**Selecting one of the crystals that contain strontium by its band gap**

One at a time, candidates from 13 crystals that contain strontium are calculated with PBEsol in ABINIT, until one shows a band gap of 2.52 eV within 0.20 eV.

Earlier calculations provide the formation energy for all candidates, shown in the table.

| candidate | formation energy (eV/atom) |
|---|---|
| SrZrAg2Sn2 (R3m) | -0.3471 |
| Sr2TiSnO6 (I4/m) | -2.7761 |
| BaSr2Ti3O9 (P-3m1) | -3.2485 |
| Sr4Mg2P3Cl3 (C2/m) | -1.3543 |
| BaSrZrTiO6 (P4_2/m) | -3.2954 |
| BaSrHf2O6 (Imm2) | -3.4497 |
| BaSrZrTiO6 (P4/n) | -3.2984 |
| CsSrBr3 (Pnma) | -2.1663 |
| KSrNb2O6 (P4/mmm) | -2.8209 |
| BaSrPb2O6 (Imm2) | -1.7443 |
| SrCu2O2 (I4_1/amd) | -1.3952 |
| Sr2ZrPbO6 (P4mm) | -2.4932 |
| BaSrZr2O6 (I-42m) | -3.3660 |

Earlier results for crystals that contain strontium show that those with a higher formation energy mostly have a smaller band gap. This guides the choice of the next candidate.

1. The calculation for SrZrAg2Sn2, the first candidate, gives 0.00 eV.
2. Too low, so BaSrPb2O6 is tried next, with a lower formation energy of -1.7443 eV/atom. Its result is 0.39 eV.
3. To bring the value up, a crystal with a lower formation energy is chosen: BaSr2Ti3O9, at -3.2485 eV/atom. It gives 1.84 eV.
4. That is too low, so a crystal with a lower formation energy comes next: BaSrHf2O6, whose formation energy is -3.4497 eV/atom. It gives 3.92 eV.
5. Joining the last two results with a straight line points to a formation energy of roughly -3.3143 eV/atom. Of those left, BaSrZrTiO6 (P4/n), at -3.2984 eV/atom, is nearest. It gives 2.47 eV.

Since the value is within the tolerance, this crystal is the answer, and no further crystals need to be checked.